Which of 9 crystals that contain tantalum has a Debye temperature of 548.5 K, within 10.0 K? The Debye temperature is calculated with MACE-MPA-0 in MACE, one candidate at a time. Earlier calculations supply the following values of volume per atom:

<table>
<tr><th>candidate</th><th>structure</th><th>volume per atom (Å³)</th></tr>
<tr><td>Sc2TaNbO8</td><td>Pnc2</td><td>11.9</td></tr>
<tr><td>CsLiTaNbO6</td><td>R3m</td><td>14.2</td></tr>
<tr><td>TaWSi2</td><td>Pmc2_1</td><td>14.7</td></tr>
<tr><td>Ta2NbC3</td><td>Immm</td><td>11.3</td></tr>
<tr><td>Ba2LuTaO6</td><td>P4/mmm</td><td>15.2</td></tr>
<tr><td>TaVWC3</td><td>Imm2</td><td>10.3</td></tr>
<tr><td>Ta3Co5Rh2Ru2</td><td>Pmm2</td><td>13.4</td></tr>
<tr><td>Ta2P3</td><td>P-6m2</td><td>16.5</td></tr>
<tr><td>TaNbW</td><td>Amm2</td><td>17.5</td></tr>
</table>

In earlier results for crystals that contain tantalum, volume per atom and Debye temperature mostly move in opposite directions, a larger volume per atom coming with lower values of Debye temperature. The next candidate is chosen accordingly. First comes CsLiTaNbO6, which gives 284.4 K. That is too low, so a crystal with a smaller volume per atom comes next: TaVWC3, with 10.3 Å³. It gives 549.1 K. This crystal is the one looked for, found after two runs.